# TiSi2 (Fddd): finding the isotropic strain that gives the wanted volume per atom

Target: a volume per atom of 15.8 Å³ for TiSi2 (Fddd), within 0.2 Å³. To get there, the isotropic strain is changed and each run is calculated in the unnamed plane-wave code with r2SCAN. We can set up runs at -5.34, -5.29, -2.69, 0, +0.86, +2.66 and +4.09 % and at no other setting.

The first setting tried is 0 %, which gives 14.0 Å³.

So far the value is too low. Known from physics: a stretched lattice has more volume per atom. Next run uses +2.66 % and gives 15.1 Å³.

A straight line through the last two runs reaches the target at about +4.353 %. The nearest available setting is +4.09 %, which gives 15.8 Å³.

That is within the tolerance of the target, so the search stops here.